We ask which of 9 crystals that contain germanium has an elastic constant C33 of 136.0 GPa, within 10.0 GPa. We compute the elastic constant C33 for one candidate at a time with PET-OMat-S in UPET 0.3.1.

Earlier calculations give the mean nearest-neighbour distance of each candidate, as listed below.

```
candidate,structure,mean nearest-neighbour distance (Å)
Ru4SiGe,P-6,2.421
Ge2SnPb,R3m,2.719
Ge2Sn3Pb,P3m1,2.765
Si7Ge2Sn,R3m,2.405
Si4Ge5Sn,R3m,2.442
Ni2Pt2Si3Ge,P4mm,2.348
Si11GeC2,R3m,2.173
TaSiGe2,P-4m2,2.453
Ge3SnPb2,I-4m2,2.746
```

Earlier results for crystals that contain germanium show that a larger mean nearest-neighbour distance mostly goes with a lower elastic constant C33. This trend guides the choice of candidates.

We start with Ge2SnPb, which gives 79.4 GPa. Since the value is below the target, we try TaSiGe2, with a smaller mean nearest-neighbour distance of 2.453 Å. This gives 140.4 GPa. With this result inside the tolerance, the search identifies this crystal and stops.